Among 8 crystals of 5 elements we look for a crystal whose band gap is 0.82 eV to within 0.10 eV. Each candidate is calculated separately with r2SCAN+D3(BJ)-ATM, using the unnamed plane-wave code. The crystal structures were relaxed beforehand with r2SCAN.

The mean atomic mass of each candidate is known beforehand. The values are:

| candidate | mean atomic mass (u) |
|---|---|
| GaCd2AgSe2S2 (Fmm2) | 78.1 |
| AlGa3InBP6 (P1) | 45.6 |
| ScGaSiGeO7 (P1) | 29.8 |
| Mg4Si2GeSnN8 (P1) | 28.5 |
| Li2YSbTe2Se2 (P2/m) | 79.7 |
| CuAg2C3S3N3 (Cm) | 37.8 |
| TiSiGeSnO8 (P1) | 32.9 |
| Ca3LiMgB3N6 (R-3m) | 19.1 |

For crystals of 5 elements, earlier results suggest that a higher mean atomic mass usually comes with a smaller band gap, so the choice follows that trend.

For Ca3LiMgB3N6, chosen first, the result is 2.62 eV.

This is too high, so a crystal with a higher mean atomic mass is taken next: CuAg2C3S3N3, with 37.8 u. It gives 2.38 eV.

The result is above the target. The next candidate should have a higher mean atomic mass, and GaCd2AgSe2S2 (mean atomic mass 78.1 u) gives 1.18 eV.

The last value is too high. Choosing a higher mean atomic mass leads to Li2YSbTe2Se2, with a mean atomic mass of 79.7 u, which gives 0.89 eV.

This matches the target of 0.82 eV within the tolerance. The crystal sought has been found.